This part of the data set asks at which share of Si replaced by Ge the distance to the site's neighbours of TiSi (Pnma) reaches 2.5864 Å, within 0.0020 Å. The answer comes from calculations with PET-OMAD-S in UPET. The data set contains runs for 0, 6.25, 12.5 and 25 %, and for no other settings.

The search starts at 12.5 %, where the result is 2.5915 Å. The result lies above the target. To learn which way to go, a second run is made at 0 %, giving 2.5560 Å.

Since the results at 0 % and 12.5 % lie on either side of the target, a run is made at 6.25 % in between. The result is 2.5875 Å. Since this falls within the tolerance, the search is complete.